Screening of crystals of three elements for a chosen band gap

One at a time, 12 crystals of three elements are calculated with HSE06@PBE in GPAW until one gives a band gap of 3.778 eV within 0.200 eV. All structures had previously been relaxed at the r2SCAN level.

The mean atomic mass of each candidate is already known and listed below.

```
candidate  structure  mean atomic mass (u)
Pb2SeS        P4/mmm                 131.4
SrHfO3        P4/mbm                  62.8
Cs2Pt3Se4       Fmmm                 129.7
CaCO3           R-3c                  20.0
TaNb5O15          P1                  42.2
HfGeO4        P6_3mc                  52.5
AlI3O9          P6_3                  42.4
NaSbO3          Pnma                  38.5
TaNO          P2_1/c                  70.3
Au3AsS3          R3m                 108.9
GaAlN2        Pca2_1                  31.2
Pb6SeS5         C2/m                 123.5
```

Guided by earlier results for crystals of three elements, in which a higher mean atomic mass mostly accompanies a smaller band gap, the search picks candidates accordingly.

We begin with Au3AsS3, obtaining 1.350 eV.

Since the value is too low, SrHfO3 is tried next, having a lower mean atomic mass of 62.8 u. It yields 5.525 eV.

Following a straight line through the last two results points to a mean atomic mass of roughly 82.1 u. The nearest candidate, TaNO with 70.3 u, gives 3.308 eV.

Combining the completed calculations with the search criterion places the mean atomic mass of the sought crystal between 62.8 u and 70.3 u. None of the untested candidates lies within this window. Among the crystals computed so far, TaNO came closest, with 3.308 eV.